**ZrTiSeS3 (P3m1): setting the volume per atom by way of the strain along [11-20] under uniaxial stress**

Using rev-vdW-DF2 in VASP 6.6.1, we look for the strain along [11-20] under uniaxial stress that brings the volume per atom of ZrTiSeS3 (P3m1) to 21.078 Å³, within 0.020 Å³. What we have to work with is a fixed set of settings, namely -1, 0, +1 and +2 %.

The first run is at 0 %, and it comes out at 21.203 Å³.

The value so far is too high, and since stretching a crystal usually gives it more volume, the next setting to try is -1 %, which gives 21.073 Å³.

So we have hit the target of 21.078 Å³ within the tolerance, and it took two runs in total.